I want the uniaxial strain along z at which KF (rock salt) has a band gap of 5.80 eV, to within 0.01 eV. To find it, I run PBE calculations in the unnamed code. For the calculations, I am limited to -3, -2.5, -2, -1.5, -1, -0.5, 0, +0.5, +1.5, +2.5 and +3 %.

A first run at 0 % yields 5.96 eV. Too high. I need a second run to see which way to move, and at -1 % I obtain 6.00 eV. From the last two points, a straight line gives roughly +4.00 %. The closest setting I can use is +3 %, and it gives 5.80 eV. The result lies within the tolerance, and I end the search.